Target: a density of 6.52 g/cm³ for NbVBC (R3m), within 0.01 g/cm³. Variable: strain along [0001] under uniaxial stress. Method: r2SCAN+rVV10 in VASP. The set of possible settings is fixed. It consists of 0, +1, +2 and +3 %.

First run: 0 %, giving 6.59 g/cm³. Because stretching a crystal usually lowers its density and the current value is too high, the next setting to try is +1 %. This yields 6.56 g/cm³. By a linear estimate the target lies near +2.3 %. The nearest setting available is +2 %. Result: 6.52 g/cm³. This lies within the tolerance. The search ends.